Search over biaxial strain in the (100) plane for a target volume per atom in MnO2 (rutile)

We looked for the biaxial strain in the (100) plane at which MnO2 (rutile) has a volume per atom of 8.99 Å³, to within 0.01 Å³, using PBEsol in VASP. Calculations could be set up at -1.5, -1, -0.5 and 0 % and at no other settings.

At 0 %, the first calculation gave 9.04 Å³.

Because stretching a crystal usually gives it more volume and the last result was too high, the next setting followed directly: -0.5 %. Its run gave 9.02 Å³.

The direction was right, but the step fell short. We went further, to -1 %, and got 8.99 Å³.

This was within the tolerance, so the search ended after three runs.